### Finding the biaxial strain in the (010) plane that gives Cd3TeSe2 (Cmc2_1) a chosen mean nearest-neighbour distance

The task here is to find the biaxial strain in the (010) plane at which the mean nearest-neighbour distance of Cd3TeSe2 (Cmc2_1) comes to 2.6365 Å, within 0.0020 Å. We answer it by calculation with PBEsol in GPAW. Only a discrete set of settings can be examined here, namely -2, -1, 0, +1 and +2 %.

At 0 %, the starting point, the result is 2.6569 Å. It helps here to recall that stretching a crystal usually moves its atoms apart. The value obtained so far is too high, so the next run uses -2 %, on the side this indicates, and yields 2.6377 Å. This is close enough to the target, and no further run is needed.